Let us find the biaxial strain in the (001) plane at which Sn2P2O7 (P2_1/c) reaches a minimum direct gap of 3.199 eV, to within 0.004 eV. We try settings one at a time, calculating each with CP2K at the LDA level. Keep in mind that results can be obtained for -1.5, -1, -0.5 and 0 % only, so those are the settings we can check.

Run one is at 0 % and yields 3.229 eV. We began at one end of the range and got a value above the target. The search can only continue in one direction now. Trying -0.5 % gives 3.198 eV. This meets the target of 3.199 eV within the tolerance, which took two runs in all. An interpolation between the runs shows that exactly 3.199 eV would come at about -0.484 %.